The question is at which biaxial strain in the (010) plane the minimum direct gap of Si3Ge3N8 (Pm) reaches 3.521 eV, within 0.030 eV. I approached it with LDA calculations in Quantum ESPRESSO. These values refer to structures relaxed beforehand with PBEsol. Runs are possible at -0.8, 0, +0.8 and +1.6 % and at no other settings.

At 0 %, the calculation gives 3.364 eV. That is too low, and a single run does not show which way to go, so the next run was at +0.8 %. It gave 3.188 eV.

Drawing a straight line through the two most recent points puts the target near -0.71 %, so the next run is at -0.8 %, the closest setting available, and it yields 3.509 eV. This lies within the tolerance, so the search ends here.